### Finding the uniaxial strain along z at which KZnF3 (cubic perovskite) reaches a target pressure

At which uniaxial strain along z does the pressure of KZnF3 (cubic perovskite) reach -0.9 GPa, within 0.1 GPa? We answer this with PBEsol calculations in the unnamed plane-wave code. The available runs cover +0.6, +1.2, +1.8 and +3 %, and no other settings.

We start at +3 % and get -2.1 GPa. At this point the result is too low, and stretching a crystal lowers the pressure in it. The search therefore continues with +1.2 %, which yields -0.9 GPa. The result is within the tolerance, and the search is finished after two runs.